## Selecting among crystals that contain gallium a crystal with a chosen band gap

The task is to find, among 12 crystals that contain gallium, a crystal whose band gap is 1.9 eV, allowing a deviation of 0.2 eV. We calculate the candidates one after another with HSE06 in VASP 6.6.1. It should be mentioned that the crystal structures were taken from an earlier relaxation with PBE. The following table lists the known mean atomic mass of each crystal.

| candidate | structure | mean atomic mass (u) |
|---|---|---|
| GaInBN3 | P3m1 | 40 |
| ScAl2GaN4 | P3m1 | 28 |
| Sc10GaInN12 | C2/m | 33 |
| GaIn2SbN2 | P3m1 | 75 |
| AlGaAsN | P3m1 | 46 |
| ScAl2GaN4 | P4mm | 28 |
| CsGaTeS | Cc | 91 |
| Lu2GaInO6 | P-6m2 | 63 |
| Al2GaSbAs2 | Cm | 66 |
| LaSc2GaO6 | R3 | 39 |
| GaInSb2 | R3m | 107 |
| Ga4Sb2AsP | Cm | 79 |

Within crystals that contain gallium, earlier results show that the band gap is mostly smaller when the mean atomic mass is higher. This observation guides the choice that follows.

We begin with AlGaAsN. Its band gap comes out as 0.0 eV. Since the value is too low, the next candidate should have a lower mean atomic mass. We take ScAl2GaN4 (P3m1) (28 u) and find 4.1 eV. Assuming a straight line through the two most recent points, the target should correspond to a mean atomic mass of about 38 u. We therefore calculate LaSc2GaO6, whose mean atomic mass of 39 u is closest, and obtain 6.1 eV. This is a step in the wrong direction, although the rule of thumb suggested otherwise. The mean atomic mass is clearly not all that counts, as the case of LaSc2GaO6 shows. We are above the target, so we look for a higher mean atomic mass. The choice falls on GaInBN3, with 40 u, which gives 1.8 eV. This crystal meets the target within the tolerance, which concludes the search.